For LiBr (rock salt), the pressure is to be found at which the Grüneisen parameter comes to 1.428, with a tolerance of 0.020. The runs are done with PBEsol in Quantum ESPRESSO 7.5. The runs are restricted to 0, 5, 10 and 15 GPa.

At 0 GPa, a value of 1.935 is found in the first run. Too high a value was returned by the first run, made at an extreme setting. This left settings on a single side, of which 5 GPa was taken next. It gave 1.577. The direction was right, but the step was too short. A run further on, at 15 GPa, gives 1.395. The target lies between the results at 5 GPa and 15 GPa, so 10 GPa is tried next. It gives 1.440. The target of 1.428 is reached within the tolerance. No further settings were tried.